The goal is a strain normal to the plane of 0.63 % for MgCo6Ge6 (P6/mmm), within 0.10 %. We change the biaxial strain in the (10-10) plane and calculate the strain normal to the plane with SevenNet-0, using SevenNet. Only the settings -1, -0.5, +0.5 and +1 % can be used for the runs.

The search starts at −1 %, with a result of 1.28 %.

The current value is too high. Because a crystal that is stretched in a plane usually gets thinner across it, the next setting is −0.5 %. This run gives 0.63 %. The result is within the tolerance. The search is done.